The task is to find a crystal with a band gap of 2.825 eV, within 0.200 eV, among 12 crystals that contain germanium. The band gap of each candidate is computed separately with revPBE in SIESTA. The table lists the mean nearest-neighbour distance of every candidate, taken from earlier calculations.

```
candidate	mean nearest-neighbour distance (Å)
GeO2 (P4_12_12)	1.80
Ni2PtRuSi2Ge2 (P1)	2.40
TiGeO4 (F-43m)	1.78
HfGeO4 (F-43m)	1.80
TiNbGe4 (F222)	2.68
Si3GeO8 (P2/m)	1.81
CoPdPt2Si2Ge2 (I4mm)	2.47
Ti4Si3Ge (P2/m)	2.64
SiGe (zinc blende)	2.46
GeSnSb4Te8 (P2/m)	3.03
In2SiGeO7 (C2/m)	1.80
SiGeO4 (Cc)	1.67
```

Among crystals that contain germanium, a larger mean nearest-neighbour distance mostly goes with a smaller band gap, according to earlier results. The search uses this rule.

1. We begin with SiGeO4 and obtain 4.064 eV.
2. The result exceeds the target. We therefore choose Si3GeO8, whose mean nearest-neighbour distance is larger (1.81 Å), and obtain 3.015 eV.

Since this agrees with the target 2.825 eV, the crystal sought has been found.